Search among crystals that contain aluminium for a crystal with a set formation energy

Among 12 crystals that contain aluminium, a crystal with a formation energy of −2.576 eV/atom, within 0.090 eV/atom, is sought. Candidates are calculated one after the other with SevenNet-l3i5 in SevenNet.

Values of volume per atom from earlier calculations are given below for each candidate.

<table>
<tr><th>candidate</th><th>structure</th><th>volume per atom (Å³)</th></tr>
<tr><td>TaAl5CuW</td><td>P4/mmm</td><td>15.046</td></tr>
<tr><td>Al3CuIr</td><td>P3m1</td><td>15.445</td></tr>
<tr><td>Sc3AlO6</td><td>R32</td><td>11.117</td></tr>
<tr><td>Al4GaSb5</td><td>Imm2</td><td>30.160</td></tr>
<tr><td>Al4CuRh</td><td>P4/mmm</td><td>16.948</td></tr>
<tr><td>Zn2Al2GaInO8</td><td>C2/m</td><td>10.878</td></tr>
<tr><td>ZrAl2PbO6</td><td>I-42m</td><td>10.593</td></tr>
<tr><td>Al2In3As3P2</td><td>Cm</td><td>25.910</td></tr>
<tr><td>Al2GaP3</td><td>P3m1</td><td>20.772</td></tr>
<tr><td>NbAl2</td><td>P6/mmm</td><td>16.330</td></tr>
<tr><td>Al4InP5</td><td>R3m</td><td>21.788</td></tr>
<tr><td>AlBiO3</td><td>R3</td><td>12.547</td></tr>
</table>

The selection is guided by a trend seen in earlier results for crystals that contain aluminium: where the volume per atom is larger, the formation energy is mostly higher as well. A first calculation was made for Al3CuIr, giving −0.629 eV/atom. That is too high, so the next candidate should have a smaller volume per atom: ZrAl2PbO6, with a volume per atom of 10.593 Å³. It gives −2.530 eV/atom. The target of −2.576 eV/atom is met by this crystal, so the search is ended here.